Question: at which biaxial strain in the (001) plane does Al3Ni (Pmmm) reach a maximum zone-centre phonon frequency without LO shift of 387 cm⁻¹, to within 2 cm⁻¹? The answer comes from PBEsol calculations run in VASP. Runs exist for -1.6, -0.8, 0, +0.8 and +1.6 % and for no other settings.

A first calculation at 0 % comes out at 377 cm⁻¹. The target is higher than that, but one point isn't enough to know which way to go. A run at −1.6 % gives 363 cm⁻¹. A linear estimate from the last two runs points to about +1.14 %. We use +0.8 %, the closest setting available, and get 387 cm⁻¹. That is within the tolerance, so the search stops here.

The table below lists every run from the text above, from first to last.

```
strain (%)  max. phonon at Γ, no LO shift (cm⁻¹)
0                                            377
−1.6                                         363
0.8                                          387
```